Goal: find the biaxial strain in the (0001) plane at which the band gap of Ga2In2Se3S (P3m1) equals 0.93 eV to within 0.03 eV. Method: PBE+D3(BJ) calculations in GPAW. For this question, the set of allowed settings is fixed: -3, -2, -1 and 0 %.

The first run, at -3 %, gives 1.12 eV.

The result of the first run, made at the edge of the range of settings, was above the target. This leaves settings on one side only. Of these, -2 % is run next, with the result 0.94 eV.

The value is close enough to the target of 0.93 eV, so no further run is needed.